### Finding the pressure at which GeSnCS (R3m) reaches a chosen density

The task in this exercise is to find the pressure that brings the density of GeSnCS (R3m) to 5.47 g/cm³, to within 0.05 g/cm³, using PBEsol as implemented in GPAW. Calculations are available only at the following settings: 0, 4, 8 and 16 GPa.

A first calculation at 0 GPa returns 5.17 g/cm³. So far the result is too low. We know that pressure raises the density. Following that, the next run uses 8 GPa and yields 5.71 g/cm³. From a linear estimate based on the last two results, the target lies near 4.4 GPa. At 4 GPa, the closest setting, the result is 5.46 g/cm³. Since this result is within the tolerance of the target, no further run is needed.

Gathered in one place, the runs of this exercise are listed below in the sequence in which they were made.

```json
[
  {"pressure (GPa)": 0, "density (g/cm³)": 5.17},
  {"pressure (GPa)": 8, "density (g/cm³)": 5.71},
  {"pressure (GPa)": 4, "density (g/cm³)": 5.46}
]
```